Which of 13 crystals that contain nickel has a mean nearest-neighbour distance of 2.389 Å, within 0.020 Å? Candidates are calculated one at a time with LDA in CP2K.

The following table gives the known mean atomic mass of every candidate.

<table>
<tr><th>candidate</th><th>mean atomic mass (u)</th></tr>
<tr><td>NiHg (CsCl type)</td><td>129.6</td></tr>
<tr><td>Ni4Si3Ge (Amm2)</td><td>49.0</td></tr>
<tr><td>Ni6BC2 (P-62m)</td><td>43.0</td></tr>
<tr><td>Co3Ni3Sn4Te3S (Cm)</td><td>88.8</td></tr>
<tr><td>MnNiSeS (Pmc2_1)</td><td>56.2</td></tr>
<tr><td>NiCu2Ag3Sn2 (Pmm2)</td><td>93.4</td></tr>
<tr><td>Ni3Cu3Si2 (Pmm2)</td><td>52.9</td></tr>
<tr><td>Mn2CoNiP2 (Pmn2_1)</td><td>48.2</td></tr>
<tr><td>Ni3Pb2 (R-3m)</td><td>118.1</td></tr>
<tr><td>NaYNi4Si2 (P-6m2)</td><td>50.4</td></tr>
<tr><td>NiSb (rock salt)</td><td>90.2</td></tr>
<tr><td>Ni3Ge (Cu3Au type)</td><td>62.2</td></tr>
<tr><td>ZrNi3 (Cu3Au type)</td><td>66.8</td></tr>
</table>

The choice was guided by earlier results for crystals that contain nickel, in which a higher mean atomic mass mostly comes with a larger mean nearest-neighbour distance.

For the first candidate, Ni3Cu3Si2, the result is 2.432 Å.

Too high a value calls for a lower mean atomic mass. The next candidate, Mn2CoNiP2 with 48.2 u, gives 2.200 Å.

Since the value is too low, the next candidate should have a higher mean atomic mass. NaYNi4Si2 (50.4 u) is chosen and gives 2.399 Å.

The result matches the target of 2.389 Å, so this is the crystal sought. The search took three runs.